### Finding a crystal with a chosen formation energy among crystals that contain aluminium

The aim is to find, among 14 crystals that contain aluminium, one with a formation energy of −0.705 eV/atom within 0.050 eV/atom. Candidates are calculated one at a time with PET-MAD-S 1.6+D3(BJ) in UPET.

For each candidate, previous calculations provide the mean nearest-neighbour distance, as shown below.

```
candidate       structure  mean nearest-neighbour distance (Å)
Al5GaSb6               Pm                                 2.66
Al3InB2N6              P1                                 1.71
Al5SbAs3P            Imm2                                 2.45
Al4AsP3        I2_12_12_1                                 2.37
Al4N3F3                C2                                 1.86
Al2InAs3            I-4m2                                 2.48
YAlN2                R-3m                                 2.19
AlCuSeS                Cc                                 2.29
InAlN2                R3m                                 1.95
Sc4AlGa3N8             Cm                                 2.14
Al5In3As2P6            C2                                 2.41
Al2Ga8Sb6As3P          P1                                 2.51
AlAsSe2S2             P-4                                 2.26
Al2InSb3            I-4m2                                 2.69
```

The choice is guided by earlier results for crystals that contain aluminium: in these, a larger mean nearest-neighbour distance mostly accompanies a higher formation energy.

First, YAlN2 is calculated, giving −1.587 eV/atom. As the value is below the target, Al5GaSb6 is tried next, having a larger mean nearest-neighbour distance (2.66 Å). It yields −0.221 eV/atom. By a linear estimate from the last two results, the target corresponds to a mean nearest-neighbour distance of about 2.49 Å. The nearest remaining candidate is Al2InAs3, at 2.48 Å. It gives −0.508 eV/atom. A straight line through the last two results puts the target at a mean nearest-neighbour distance of about 2.36 Å. Of the candidates left, Al4AsP3 comes nearest (2.37 Å), and it gives −0.683 eV/atom. This crystal fulfils the requirement. No further candidates are examined.